### Identification of a crystal with a target band gap among crystals that contain indium

The question to be answered is which of 10 crystals that contain indium has a band gap of 1.11 eV, within 0.05 eV. The band gap is calculated for one candidate at a time with r2SCAN in the unnamed code. Values of mean atomic mass, already available for all candidates, are listed here.

```json
[
  {"candidate": "InSb (Imm2)", "mean atomic mass (u)": 118.29},
  {"candidate": "InAs (wurtzite)", "mean atomic mass (u)": 94.87},
  {"candidate": "Ga3InP4 (Amm2)", "mean atomic mass (u)": 55.99},
  {"candidate": "InSe (CsCl type)", "mean atomic mass (u)": 96.90},
  {"candidate": "InSb2 (rutile)", "mean atomic mass (u)": 119.45},
  {"candidate": "In2O3 (P-3m1)", "mean atomic mass (u)": 55.53},
  {"candidate": "In3Sb (Cu3Au type)", "mean atomic mass (u)": 116.55},
  {"candidate": "InGaP2 (R3m)", "mean atomic mass (u)": 61.62},
  {"candidate": "CuInS2 (chalcopyrite)", "mean atomic mass (u)": 60.62},
  {"candidate": "InSe (P2_13)", "mean atomic mass (u)": 96.90}
]
```

The selection is guided by earlier results for crystals that contain indium, in which a higher mean atomic mass mostly accompanies a smaller band gap. The search is begun with InSe (CsCl type), for which 0.00 eV is obtained. The value lies below the target. A candidate with a lower mean atomic mass is therefore needed, and In2O3, with 55.53 u, is calculated, giving 1.32 eV. A straight line through the last two results puts the target at a mean atomic mass of about 62.11 u. Of the remaining candidates, InGaP2 comes nearest (61.62 u), and it gives 1.09 eV. This result is within the tolerance of the target, so the search among the crystals is complete.